Aim: among 8 crystals that contain hafnium, find one with a formation energy of -0.86 eV/atom (tolerance 0.10 eV/atom). Each candidate is calculated in turn with PBE, using SIESTA 5.4.2. Known mean atomic mass for all candidates:

\begin{tabular}{lrr}
\hline
candidate & structure & mean atomic mass (u) \\
\hline
HfTa2C3 & P-3m1 & 96 \\
Hf3WC4 & R-3m & 96 \\
MgHfO3 & R3c & 50 \\
HfW3O8 & P2/m & 72 \\
Hf2TiNbO8 & P-1 & 52 \\
Sr2HfRuO6 & P4/mbm & 55 \\
CaHfRu2O6 & R32 & 52 \\
ZrHfW2Mo2 & Imm2 & 138 \\
\hline
\end{tabular}

Guide for the search: among crystals that contain hafnium, the mean atomic mass and the formation energy have mostly risen together in earlier results, a higher mean atomic mass going with a higher formation energy.

Began with Hf2TiNbO8 and got -3.16 eV/atom.

Result below target. Next candidate HfTa2C3, whose mean atomic mass of 96 u is higher. It gives -0.83 eV/atom.

Match found: this is the crystal that was looked for. Search closed.